For SnSeS (P-3m1), the mean nearest-neighbour distance should be 2.588 Å, within 0.001 Å. Which biaxial strain in the (0001) plane gives this? LDA calculations in GPAW 26.7.0 are used to find out. The available settings are -2.4, -1.6, -0.8 and 0 %, and no others.

First run: 0 %. Result: 2.613 Å. So far the value is too high. Since stretching a crystal usually moves its atoms apart, we move to -0.8 %. The result is 2.605 Å.

A straight line through the last two runs reaches the target at about -2.50 %. The nearest available setting is -2.4 %. It gives 2.588 Å. This is within the tolerance. The search ends.